We seek the pressure that brings the density of Ti2SN2 (Cmc2_1) to 3.24 g/cm³. The tolerance is 0.04 g/cm³. Calculations use LDA in SIESTA. Calculations are available only at 0, 2, 4 and 8 GPa.

We start at 0 GPa. This gives 3.08 g/cm³.

So far the value is too low. The next setting is 2 GPa, chosen because pressure raises the density. It gives 3.23 g/cm³. The target is reached within the tolerance. In total, two runs were made.